**Searching crystals of three elements for a chosen maximum zone-centre phonon frequency without LO shift**

The goal is a maximum zone-centre phonon frequency without LO shift of 245.5 cm⁻¹, with a tolerance of 5.0 cm⁻¹, among 12 crystals of three elements. We work through them one by one with PBE+D3(BJ) calculations in VASP 6.6.1. We can start from what earlier calculations tell us, namely the volume per atom of each candidate:

```
candidate,volume per atom (Å³)
PtSnS4 (P-3m1),20.085
Re2Se3S (P-6m2),18.353
NbTeSe (P-6m2),23.153
HfTiS4 (P-3m1),19.853
ZnSnSe2 (R3m),26.883
LiAlBr4 (P-4m2),24.442
Mg2AsI (R3m),30.642
In4Se3S (Cm),28.540
In4SeS3 (P1),23.893
ZnHgSe2 (P3m1),25.959
ReTeSe (P-3m1),21.364
Mo4TeSe7 (Pm),20.308
```

Among crystals of three elements, a larger volume per atom has mostly gone with a lower maximum zone-centre phonon frequency without LO shift in earlier results, so we can use the volume per atom as a guide. First we calculate Re2Se3S. The result is 363.8 cm⁻¹. The value is above the target, so we move to ZnSnSe2, with its larger volume per atom of 26.883 Å³. It gives 240.6 cm⁻¹. This result falls within the tolerance, which makes this crystal the one being looked for.